# Selection from crystals that contain carbon by density

Which of 13 crystals that contain carbon has a density of 7.64 g/cm³, within 0.10 g/cm³, is examined here with rev-vdW-DF2 in VASP, the density being calculated for one candidate at a time. The following table gives the mean atomic mass of every candidate, which is known in advance.

| candidate | mean atomic mass (u) |
|---|---|
| Nb2GaC (R3m) | 66.9 |
| NaAgB2C2 (P-3m1) | 29.4 |
| SiSnC2 (P-3m1) | 42.7 |
| GeSnPbC (R3m) | 102.6 |
| Zr2Si3GeC4 (R3m) | 38.7 |
| ZrSiSnC (R3m) | 62.5 |
| Si2SnC (R3m) | 46.7 |
| TiSi2SnC2 (P3m1) | 41.1 |
| SnPbCO (R3m) | 88.5 |
| Zr2Si4GeC5 (P3m1) | 35.6 |
| NbSiC2 (R3m) | 36.3 |
| SiGe2C3 (P3m1) | 34.9 |
| MgCN2 (R-3m) | 16.1 |

In earlier results for crystals that contain carbon, crystals with a higher mean atomic mass were mostly found to have a higher density, and this was taken into account in choosing the next candidate.

For SiSnC2, the first crystal calculated, the density comes out as 5.17 g/cm³.

To raise the result, a crystal with a higher mean atomic mass is selected: SnPbCO (88.5 u). Its calculation yields 7.66 g/cm³.

The target of 7.64 g/cm³ is reached within the tolerance, and the search was completed after two runs with this crystal.